Matching a desired maximum zone-centre phonon frequency without LO shift within crystals that contain silicon

From a pool of 10 crystals that contain silicon, one candidate at a time is calculated with PBE in Quantum ESPRESSO, with the goal of finding a maximum zone-centre phonon frequency without LO shift of 446.31 cm⁻¹ to within 40.00 cm⁻¹. The candidates and their known values of the mean atomic mass are given in the following table.

```
candidate              mean atomic mass (u)
SiGeO4 (F-43m)                         27.5
Zr2HfSiO8 (Cmm2)                       43.1
SiCO4 (C222_1)                         17.3
ZnSiN2 (Pna2_1)                        30.4
NiPtSi (half-Heusler)                  94.0
Si2CO6 (C222)                          18.2
PdPtSi (half-Heusler)                 109.9
FeNi2Si (Heusler)                      50.3
SiGe (Imm2)                            50.4
Sc2TiSiO7 (Cm)                         25.3
```

Among crystals that contain silicon, previous calculations show that a higher mean atomic mass generally accompanies a lower maximum zone-centre phonon frequency without LO shift. The selection is informed by this correlation. The first candidate, SiGeO4, gives a maximum zone-centre phonon frequency without LO shift of 1124.70 cm⁻¹. The result is above the target, so NiPtSi, with a higher mean atomic mass of 94.0 u, is calculated next and gives 265.71 cm⁻¹. The result is below the target, so SiGe, with a lower mean atomic mass of 50.4 u, is calculated next and gives 463.34 cm⁻¹. The result agrees with 446.31 cm⁻¹ within the tolerance, so this crystal is the one sought.